Task: find the pressure that brings the mean nearest-neighbour distance of ZrTi (CsCl type) to 2.839 Å. The result may deviate by 0.006 Å. We compute with PBE in Quantum ESPRESSO 7.5. The search is limited to the settings 0, 5, 10 and 15 GPa.

The search begins at 0 GPa. This gives 2.961 Å.

The value so far is too high. We know that pressure usually brings the atoms closer together. The next setting is therefore 5 GPa. It gives 2.914 Å.

From the last two runs, a straight line gives about 13.0 GPa. We take 15 GPa, the nearest setting. It returns 2.837 Å.

The target of 2.839 Å is met within the tolerance. The search stops here.